Searching crystals of space group Pm-3m for a target density

This search covered 9 crystals of space group Pm-3m and sought a density of 17.05 g/cm³, within 0.30 g/cm³. Each candidate was calculated individually with PBEsol+D4 using VASP.

For all candidates, the mean atomic mass was available beforehand and is listed below.

| candidate | mean atomic mass (u) |
|---|---|
| Au | 197 |
| As | 75 |
| K | 39 |
| Hf | 178 |
| Sr3SnO | 80 |
| Sb | 122 |
| Se | 79 |
| Ce3CoBr3 | 103 |
| Ga | 70 |

For crystals of space group Pm-3m, earlier results indicated that the density was mostly higher when the mean atomic mass was higher. The choice of candidates followed this trend. The calculation for Sb, the first candidate, yielded 7.16 g/cm³. To raise the result, we selected Au, whose mean atomic mass of 197 u was higher, and obtained 17.09 g/cm³. The search among crystals ended here, as this candidate matched the target within the tolerance.